## Adjustment of biaxial strain in the (0001) plane to obtain a given band gap in ZnS (R3m)

For ZnS (R3m), the biaxial strain in the (0001) plane is sought at which the band gap equals 1.662 eV, with a tolerance of 0.020 eV. The values are obtained from calculations with PBEsol in VASP 6.6.1. The set of permitted settings comprises 0, +1.5, +3 and +4.5 % and nothing beyond these.

The starting point is +3 %, which gives 1.818 eV.
The value exceeds the target, but one run gives no indication of the direction to take. A second run at 0 % gives 2.115 eV.
According to a linear estimate from the last two runs, the target lies at about +4.6 %. The calculation is carried out at +4.5 %, the nearest available setting, and produces 1.665 eV.
The value falls within the accepted tolerance, which brings the search to an end after three runs.

The following table summarizes all runs in the order in which they were performed.

```
strain (%)  band gap (eV)
3                   1.818
0                   2.115
4.5                 1.665
```